Task: find which of 11 crystals that contain aluminium has a minimum direct gap of 1.475 eV within 0.070 eV, calculating the minimum direct gap with LDA in FLEUR MaX-R8.1 for one candidate at a time. All structures had been relaxed with PBEsol first. Already available for all candidates is the mean atomic mass:

| candidate | mean atomic mass (u) |
|---|---|
| AlGaInN3 (P3m1) | 42.3 |
| Al2Os (I4/mmm) | 81.4 |
| Y2AlGaN4 (P2/m) | 41.3 |
| YScAl2In2N6 (P3m1) | 41.8 |
| Ba2AlSbO6 (Fm-3m) | 51.9 |
| Al3Sb2As (Imm2) | 66.6 |
| AlBN2 (P-4m2) | 16.5 |
| AlCuO2 (P6_3/mmc) | 30.6 |
| AlIn3N4 (R-3m) | 53.4 |
| Al2SbP (P3m1) | 51.7 |
| Y2Al3N5 (R-3m) | 32.9 |

Guide: for crystals that contain aluminium, earlier results show a smaller minimum direct gap mostly where the mean atomic mass is higher. The first candidate is Al2SbP, with a minimum direct gap of 0.185 eV. Too low. Next is AlBN2, whose mean atomic mass is lower (16.5 u). Result: 2.958 eV. Linear estimate from the last two results: mean atomic mass about 35.3 u. Closest remaining: Y2Al3N5 at 32.9 u, result 1.476 eV. So this crystal is the one sought.